### Setting the pressure to reach a chosen elastic constant C13 in KYS2 (R-3m)

This section looks at the elastic constant C13 of KYS2 (R-3m). We look for the pressure where it equals 51.5 GPa, within 1.0 GPa. All runs use PBEsol in Quantum ESPRESSO. The runs are limited to 0, 2, 4 and 6 GPa.

The first result, at 0 GPa, is 26.0 GPa. The search started at one end of the range, and the result was too low. That leaves only the settings on one side. I chose 4 GPa for the next run. The result was 43.5 GPa. The last two runs give a linear estimate of about 5.8 GPa. The nearest available setting is 6 GPa. It gives 52.0 GPa. This is within the tolerance of the target, so the search ends.